To establish the biaxial strain in the (001) plane that gives Cd2Hg2Te2SeS (Pmm2) an in-plane stress of 0.296 GPa, within 0.040 GPa, a series of LDA calculations is run in VASP. Calculations are available only at -1, -0.5, +0.5 and +1 %.

A first calculation at −0.5 % yields −0.226 GPa. The value obtained so far is too low. Since more stretching needs more tensile stress, the next setting is +0.5 %, which gives 0.219 GPa.

The direction of the last step was correct, but its size was not sufficient. A run further on, at +1 %, yields 0.432 GPa. Between the neighbouring settings +0.5 % and +1 % the result passes through 0.296 GPa, but neither setting gives a value within the tolerance. The closest result, 0.219 GPa, belongs to +0.5 %. A linear estimate places the target at about +0.68 %.

All runs are listed in the following table in the order of their execution.

```
strain (%)  in-plane stress (GPa)
−0.5                       −0.226
0.5                         0.219
1                           0.432
```